## Searching crystals that contain scandium for a target effective hole mass

This entry identifies which of 9 crystals that contain scandium has an effective hole mass of 0.419 mₑ, within 0.050 mₑ. It calculates the effective hole mass for one candidate at a time with PBEsol in VASP. Before these calculations, a relaxation with PBE fixed the crystal structures.

Each candidate already has a calculated band gap from earlier work, listed here:

\begin{tabular}{lrr}
\hline
candidate & structure & band gap (eV) \\
\hline
ScAlB2N4 & P-42m & 2.04 \\
YSc2InN4 & R3m & 0.70 \\
Sc3Zn2GaO8 & R-3m & 2.76 \\
ScInN2 & R-3m & 1.80 \\
Rb2KScH6 & Fm-3m & 2.78 \\
ScAlGa2N4 & P-42m & 2.36 \\
Sc2ZnO4 & spinel & 2.89 \\
LuSc3Al2Ga2O12 & R3 & 4.27 \\
Sc3GaB2N6 & Cm & 2.30 \\
\hline
\end{tabular}

Earlier results for crystals that contain scandium show that those with a larger band gap mostly have a larger effective hole mass. This guides the choice of candidates.

The first candidate is ScAlB2N4. Its effective hole mass is 1.502 mₑ. The value is too high, so YSc2InN4, with a smaller band gap of 0.70 eV, comes next and gives 0.410 mₑ. This crystal is the one the search looks for, so the search stops here.